To identify the share of Se replaced by Te giving an ionisation energy of 4.26 eV (tolerance 0.01 eV) for GeSe (single layer), we performed PBE calculations in GPAW at several settings. Runs are available at 0, 25, 50, 75 and 100 % and at no other settings.

A calculation at 50 % gives a value of 4.34 eV. This is too high, and since a single run does not indicate which direction to take, a second run was performed at 0 %. It gives 4.53 eV. A straight line through the last two runs reaches the target at about 71 %. The nearest available setting is 75 %, which gives 4.30 eV. This moves towards the target but does not reach it. Continuing in the same direction to 100 % yields 4.26 eV. With the target of 4.26 eV now matched within the tolerance, the search ends after four runs.